Crystals of four elements screened by effective hole mass

Target: an effective hole mass of 0.518 mₑ ± 0.080 mₑ. Candidates: 16 crystals of four elements. Method: PBE, GPAW 26.7.0, one candidate per run. Before these calculations, all structures were relaxed with PBEsol.

The table below lists the minimum direct gap of each candidate, taken from earlier calculations.

```
candidate,minimum direct gap (eV)
MgCdH3F (Amm2),2.50
Ga2InAs2P (Imm2),0.39
LuAlGa2O6 (R3),3.35
BaCa2Ti3O9 (Cmmm),2.11
GaInBi2O6 (P-6m2),1.97
MgZnCd2O4 (P3m1),0.41
ScAl2InSb4 (Pmm2),0.87
GaInB2N4 (P3m1),0.59
Rb2Ge2Br3Cl3 (P-4m2),0.42
Ba2ZrSnO6 (P4/mmm),2.65
Al2Ga2Bi2S9 (Pbam),1.28
BaTiAl2O6 (R32),1.67
AlGaBi2O6 (R3),3.17
MgCd3Se2S2 (Cmm2),1.29
MgBeCdS3 (P3m1),2.14
Li2NbBiO6 (R3),1.73
```

Within crystals of four elements, the minimum direct gap and the effective hole mass have so far tended to rise together, those with a larger minimum direct gap mostly having a larger effective hole mass. This informs the selection.

1. The first candidate is MgCdH3F, and its effective hole mass comes out at 0.692 mₑ.
2. Since the value lies above the target, MgBeCdS3 is chosen for its smaller minimum direct gap of 2.14 eV. Its result is 0.535 mₑ.

This crystal is therefore the one sought, and no further candidates are examined.